## The pressure at which Co2Ni2RuSi10 (R3m) reaches a given lattice parameter c

For Co2Ni2RuSi10 (R3m), the lattice parameter c should be 47.6851 Å, within 0.0500 Å. Which pressure gives this? PET-OMat-S calculations in UPET are used to find out. The choice of setting is limited to 0, 3, 6 and 12 GPa.

We begin at 6 GPa and get 47.5822 Å. The result is too low. Recall that pressure usually shortens the lattice parameters. We therefore try 0 GPa and get 48.0992 Å. The target lies between the results at 0 GPa and 6 GPa. So the next run is at 3 GPa, between them. It gives 47.8298 Å. The search ends without a match. 47.6851 Å falls between the results of the neighbouring settings 3 GPa and 6 GPa, but neither is within the tolerance. The closest is 6 GPa, at 47.5822 Å. Interpolating in a straight line gives about 4.8 GPa.

Here are all the runs, in the order in which they were made.

<table>
<tr><th>pressure (GPa)</th><th>c (Å)</th></tr>
<tr><td>6</td><td>47.5822</td></tr>
<tr><td>0</td><td>48.0992</td></tr>
<tr><td>3</td><td>47.8298</td></tr>
</table>